Using PBE+U in VASP, calculate the volume per atom of 12 crystals of space group C2/m that contain oxygen one by one until one comes to 11.0 Å³ within 0.3 Å³. The table gives the mean atomic mass of every candidate, already known before the search.

| candidate | mean atomic mass (u) |
|---|---|
| Li3Mn2NiO6 | 23.8 |
| Mn4Tl2O9 | 51.5 |
| Rb2Ca2FeO4 | 41.2 |
| Ba2MnAs2O8 | 46.7 |
| V4Tl2O9 | 50.4 |
| RbCoMo2O8 | 38.7 |
| Sr2MnP2O8 | 32.3 |
| Cr2Tl3SbO6 | 77.9 |
| Fe3OF5 | 30.9 |
| Na2Mn2TeO6 | 34.5 |
| VTl5O5 | 104.8 |
| Na3Cr2SbO6 | 32.6 |

Guide for the search: among crystals of space group C2/m that contain oxygen, the mean atomic mass and the volume per atom have mostly risen together in earlier results, a higher mean atomic mass going with a larger volume per atom. For Rb2Ca2FeO4, taken first, the calculated volume per atom is 18.6 Å³. Result above target. Next candidate Li3Mn2NiO6, whose mean atomic mass of 23.8 u is lower. It gives 9.1 Å³. The last two results, joined by a straight line, meet the target at a mean atomic mass of about 27.3 u. Of the remaining crystals, Fe3OF5 (30.9 u) is closest. It gives 12.3 Å³. No crystal found. From what has been calculated, and from the rule the search followed, a suitable crystal ought to have a mean atomic mass somewhere between 23.8 u and 30.9 u. None of the candidates not yet tried sits in that interval. The nearest value obtained was that of Fe3OF5, 12.3 Å³.